To find which of 15 crystals that contain selenium reaches a minimum direct gap of 1.251 eV within 0.050 eV, the candidates are calculated one after another with the unnamed code at the rVV10 level.

The mean atomic mass of every candidate is already known and is listed in the following table.

\begin{tabular}{lr}
\hline
candidate & mean atomic mass (u) \\
\hline
Mo4Te7Se (P3m1) & 113 \\
Ga4Se3S (Cm) & 68 \\
Sc2Se3 (Pnma) & 65 \\
H6Se4C13 (P-1) & 21 \\
Sc2Te2Se (R-3m) & 85 \\
GeBi2Se4 (R3m) & 115 \\
Se2C (Cmce) & 57 \\
Mo4Te7Se (Pm) & 113 \\
GeSnSeS (Pm) & 76 \\
Ge2Pb2TeSe2S (Pm) & 110 \\
GeBi3SbSe7 (P3m1) & 115 \\
WMoSe4 (Pmma) & 99 \\
ScGeSnSbSe5 (P3m1) & 84 \\
Ge4SnTe4Se (R3m) & 100 \\
Ge2SeS (Pmc2\_1) & 64 \\
\hline
\end{tabular}

Earlier results for crystals that contain selenium show that those with a higher mean atomic mass mostly have a smaller minimum direct gap, and this trend guided the choice of candidates.

Calculated first, Se2C has a minimum direct gap of 1.749 eV. Too high a result leads next to Sc2Te2Se, whose mean atomic mass of 85 u is higher, and the calculation gives 0.950 eV. Drawing a straight line through the two most recent results places the target at a mean atomic mass of roughly 74 u, which leads to GeSnSeS (76 u) and a result of 0.883 eV. That GeSnSeS moves the result away from the target shows the limits of the rule of thumb, since the mean atomic mass is not all that counts. Since the target is undershot, the next candidate is Ge2SeS, whose mean atomic mass is lower at 64 u, and it returns 1.264 eV. As this result meets the target within the tolerance, this crystal is the one being looked for, and the search was complete after four runs.